For PbAs2S4 (Pnma), the biaxial strain in the (010) plane giving a minimum direct gap of 0.942 eV (within 0.005 eV) is determined by a series of PBE runs in VASP. Calculations are available for -0.75, 0, +0.75 and +1.5 % only.

The first calculation, at +0.75 %, results in 1.004 eV.

Too high a value is obtained, so a second run is made at 0 % to establish the direction. The result is 0.943 eV. With this, the tolerance is satisfied. In total, two runs were made.